# Selecting from crystals that contain mercury by band gap

Among 12 crystals that contain mercury, we look for a band gap of 3.44 eV within 0.06 eV, computing each candidate with HSE06 in the unnamed plane-wave code.

Earlier calculations give the formation energy for every candidate, as the following table shows.

| candidate | formation energy (eV/atom) |
|---|---|
| HgS (rock salt) | -0.0170 |
| Mg4CdHg5Te10 (C2) | -0.6098 |
| Cu2HgSiTeSeS2 (Cm) | -0.4016 |
| Cu2HgGeTeSeS2 (Cm) | -0.3254 |
| ZnCd3Hg2O6 (Cm) | -0.8311 |
| ZnHgSe2 (Pna2_1) | -0.5849 |
| CaMg2Hg3O6 (C2/m) | -1.5893 |
| ZnHgSe2 (Cm) | -0.5735 |
| Cu2HgSiSe2S2 (Fmm2) | -0.4703 |
| HgCN2 (R-3m) | 0.5501 |
| Hg4SeS3 (Pmm2) | -0.2610 |
| Mg2CdHg2Te5 (C222) | -0.6423 |

Among crystals that contain mercury, a higher formation energy has mostly gone together with a smaller band gap in earlier results, and the search makes use of this. The first candidate is Cu2HgSiSe2S2, and its band gap comes out as 1.36 eV. This is too low, so we take a crystal with a lower formation energy next: CaMg2Hg3O6, whose formation energy is -1.5893 eV/atom. It gives 3.48 eV. The result lies within the tolerance. We take this crystal as the answer and end the search.